This section follows a search for the strain along [100] under uniaxial stress that gives BaTiO3 (P4mm) a uniaxial stress of 0.556 GPa, within 0.090 GPa, the uniaxial stress being calculated with PET-MAD-S 1.6 in UPET. Only the settings -1, -0.5, +0.5 and +1 % are open to calculation, which means that the value in question has to be located within this fixed set.

The search opens with a run at +1 %, which gives 0.958 GPa. It is known that more stretching needs more tensile stress. With the current value too high, this fixes the side on which the search must continue, and the run with +0.5 % returned 0.600 GPa. The value is within the tolerance, so the search stops at this point.